A density of 6.71 g/cm³, within 0.01 g/cm³, was sought for Ti5Te4 (I4/m) by varying the pressure. All runs were performed with PET-OMAD-S in UPET 0.3.1. No settings other than 0, 0.5, 1 and 1.5 GPa can be used in the calculations.

Initially, a value of 6.67 g/cm³ was obtained at 0 GPa. Because pressure raises the density, a value that is too low indicates on which side the next setting should lie. Accordingly, 1 GPa was tried, with a result of 6.76 g/cm³.

By a linear estimate, the target is reached at about 0.44 GPa. The run at the nearest setting, 0.5 GPa, yielded 6.71 g/cm³. As this falls within the tolerance, no further settings were examined.